**A search among crystals of three elements for a given volume per atom**

Among 10 crystals of three elements, we look for a volume per atom of 31.251 Å³, within 0.200 Å³, and run SevenNet-l3i5 in SevenNet on one candidate at a time.

The table lists the mean atomic mass of each candidate, which is already known.

| candidate | structure | mean atomic mass (u) |
|---|---|---|
| Mn2RuSi | F-43m | 59.76 |
| BaTiSb2 | I4/mmm | 107.18 |
| Ga2CoO4 | spinel | 37.48 |
| LuInO3 | R-3c | 67.56 |
| ZrWC2 | P-6m2 | 74.77 |
| Ni8Si7Ge | Pm | 46.17 |
| Ta3AlC2 | P6_3/mmc | 98.98 |
| Y3TiO6 | P-62m | 41.06 |
| CaAl2C2 | P-3m1 | 23.61 |
| Nb4As3P | C2 | 78.42 |

Among crystals of three elements, a higher mean atomic mass mostly goes with a larger volume per atom, according to earlier results. The search uses this to pick the next candidate.

We begin with Mn2RuSi, which gives 12.152 Å³.

Since the value lies below the target, we choose a higher mean atomic mass and calculate BaTiSb2 (107.18 u), which gives 31.303 Å³.

This crystal is the one the search looks for, so it ends here.